Search over strain along [1-100] under uniaxial stress for the uniaxial stress of ScAlN2 (R3m)

Sought: the strain along [1-100] under uniaxial stress that gives ScAlN2 (R3m) a uniaxial stress of −2.931 GPa ± 0.300 GPa. Method: PBEsol. Program: ABINIT. Calculations are available only at -1.6, -0.8, +0.8 and +1.6 %.

Run 1: +0.8 %, result 1.619 GPa. The result is too high. The next setting, −0.8 %, was taken on the side indicated by the fact that more stretching needs more tensile stress. It gave −1.581 GPa.

A straight line through the last two results puts the target near −1.48 %. At −1.6 %, the nearest setting available, the value is −3.091 GPa. The deviation from the target −2.931 GPa is within the tolerance, so the search stops here.